Among 13 crystals that contain aluminium, which has a shear modulus of 45 GPa? We accept a deviation of 3 GPa. The shear modulus comes from MACE-MPA-0 calculations in MACE, one candidate at a time. Earlier calculations give the volume per atom of each candidate:

<table>
<tr><th>candidate</th><th>structure</th><th>volume per atom (Å³)</th></tr>
<tr><td>Al5P4N</td><td>R3m</td><td>18.647</td></tr>
<tr><td>AlIn4SbP4</td><td>Cm</td><td>26.884</td></tr>
<tr><td>ScAl3Ga2B2N8</td><td>Cm</td><td>9.944</td></tr>
<tr><td>AlIn3Sb2P2</td><td>Cmm2</td><td>29.348</td></tr>
<tr><td>Y6ScAlN8</td><td>P2/m</td><td>13.615</td></tr>
<tr><td>Al2GaIn3Cu6O12</td><td>P-31m</td><td>12.499</td></tr>
<tr><td>Lu5YAl2N2</td><td>I4/mmm</td><td>20.304</td></tr>
<tr><td>YTiAl2O6</td><td>P4/mmm</td><td>9.938</td></tr>
<tr><td>Al2GaAsN2</td><td>Imm2</td><td>13.941</td></tr>
<tr><td>AlFe6Ge2</td><td>P-62m</td><td>12.526</td></tr>
<tr><td>AlGaIn2O6</td><td>R3</td><td>11.159</td></tr>
<tr><td>ScAl5In2N8</td><td>P2/m</td><td>10.017</td></tr>
<tr><td>Al3InSb3N</td><td>R3m</td><td>24.760</td></tr>
</table>

Earlier results for crystals that contain aluminium link the two properties: a larger volume per atom usually means a lower shear modulus. We use this to choose.

First comes AlFe6Ge2, with a result of 35 GPa. Since the value is too low, the next candidate has a smaller volume per atom. That is AlGaIn2O6, with 11.159 Å³. Its result is 81 GPa. With a straight line through the last two results, we expect the target near a volume per atom of 12.229 Å³. We take Al2GaIn3Cu6O12 (12.499 Å³) and get 43 GPa. This crystal fits. No further candidate is needed.